The aim is to find the biaxial strain in the (111) plane at which the band gap of SrTe (rock salt) reaches 1.43 eV, within 0.02 eV. This is determined with PBE calculations in FLEUR MaX-R8.1. The crystal structures had been relaxed with PBEsol before these calculations. Runs are available at -3.6, -2.4, -1.2 and 0 % and at no intermediate or further settings.

The first calculation is done at 0 % and gives 1.65 eV. With the first run at the edge of the range giving too high a value, the search could only move in one direction. -1.2 % was therefore used next and gave 1.58 eV. A straight line through the last two runs reaches the target at about -3.8 %. The nearest available setting is -3.6 %, which gives 1.39 eV. The next setting, -2.4 %, lies between -3.6 % and -1.2 %, where the results are on either side of the target. It gives 1.49 eV. The target of 1.43 eV lies between the results for -3.6 % and -2.4 %, which are neighbouring settings, but neither result is within the tolerance. The closest is -3.6 %, with 1.39 eV. A straight line between the two results reaches the target at about -3.1 %.

All runs described above are summarised in the following table in chronological order.

```
strain (%)  band gap (eV)
0                    1.65
-1.2                 1.58
-3.6                 1.39
-2.4                 1.49
```